For GaNi2Cu2Ag3 (Pmmm), the pressure is sought at which the volume per atom equals 13.33 Å³ within a tolerance of 0.05 Å³. The calculations use PBE in VASP 6.6.1. At settings other than 0, 3, 6, 9 and 12 GPa, no runs could be done.

The calculation at 3 GPa serves as a starting point and gives 13.86 Å³. It is known that pressure lowers the volume per atom. With the current value too high, the search therefore moves to 9 GPa, where the result is 13.33 Å³. This result is close enough to the target of 13.33 Å³, so the search stops here, after two runs in total.